This part of the data set records a search for the pressure that brings the lattice parameter c of TiSiC2 (P3m1) to 10.6547 Å, to within 0.0100 Å, using calculations with PBE in VASP 6.6.1. Calculations in this data set can be run only at 0, 3, 6, 9 and 12 GPa, and no intermediate settings are available.

The search begins at 3 GPa, where the result is 10.6036 Å. The result up to here was too low. Given that pressure usually shortens the lattice parameters, the appropriate next setting was 0 GPa, and it gave 10.6581 Å. This meets the target of 10.6547 Å within the tolerance, and the search stopped after two runs in total. If the runs are interpolated, exactly 10.6547 Å is expected at about 0.19 GPa.